Among 13 crystals of space group Cm, we want the one that reaches a mean nearest-neighbour distance of 2.556 Å, within 0.030 Å. We compute the mean nearest-neighbour distance with PET-MAD-S 1.6 in UPET 0.3.1, one crystal after another. We start with what we have, the mean atomic mass of every candidate:

| candidate | mean atomic mass (u) |
|---|---|
| NbW3Si6Ge2 | 79.8 |
| Si7Ge3Sn2 | 54.3 |
| Hf2Al3Cu | 83.6 |
| GeSnSb2Te5 | 119.2 |
| Si3Ge4Sn | 61.7 |
| Al3GaIn2As6 | 69.2 |
| GaSn11 | 114.6 |
| Pd2GeBi | 123.6 |
| In2SbP | 95.6 |
| Sc3InO6 | 34.6 |
| ZrHf5C3N3 | 88.5 |
| Si4GeC | 32.8 |
| HfNb2MoN4 | 64.5 |

We lean on a trend from earlier results. In crystals of space group Cm, the ones with a higher mean atomic mass mostly show a larger mean nearest-neighbour distance, and that tells us where to look.

We begin with Si4GeC and get 2.086 Å. Too low. We move to a higher mean atomic mass and take Hf2Al3Cu, whose mean atomic mass is 83.6 u. It gives 2.578 Å. That is the one we want, so we stop the search after two runs.